Target: band gap of GeSn3O8 (P2/m) equal to 1.273 eV, within 0.100 eV. The share of Sn replaced by Zr needed is found from PBEsol calculations in SIESTA 5.4.2. Calculations can be carried out at 0, 33.3, 66.7 and 100 % and at no other settings.

Run 1, at 33.3 %: 0.981 eV. Result too low. A second setting, 0 %, is tested to fix the direction. It gives 0.328 eV.

The last step went the wrong way, so 66.7 %, on the other side, is tried next. It gives 1.471 eV. The results for the neighbouring settings 33.3 % and 66.7 % enclose the target of 1.273 eV, but neither lies within the tolerance, so no suitable setting was found. The nearer of the two is 66.7 %, which gave 1.471 eV. Interpolating linearly, the target is reached at about 53 %.